Sought is the crystal among 9 crystals of space group P6_3mc with a volume per atom of 33.854 Å³, within 0.700 Å³. The volume per atom is calculated one candidate at a time with SevenNet-l3i5 in SevenNet. Known values of the mean atomic mass for all candidates are as follows.

\begin{tabular}{lr}
\hline
candidate & mean atomic mass (u) \\
\hline
VAlO4 & 23.7 \\
ZnTe & 96.5 \\
MoN & 55.0 \\
ZnSe & 72.2 \\
SiGe6O8 & 39.5 \\
CeAgSn & 122.2 \\
ZnO & 40.7 \\
ZnS & 48.7 \\
Cd3Te2Se & 111.9 \\
\hline
\end{tabular}

Earlier results for crystals of space group P6_3mc show that those with a higher mean atomic mass mostly have a larger volume per atom. This is used to guide the choice of candidates. The search starts with SiGe6O8, for which 17.068 Å³ is obtained. This is too low, so a crystal with a higher mean atomic mass is taken next: Cd3Te2Se, with 111.9 u. It gives 34.308 Å³. With two runs made in total, this crystal is identified as the one sought.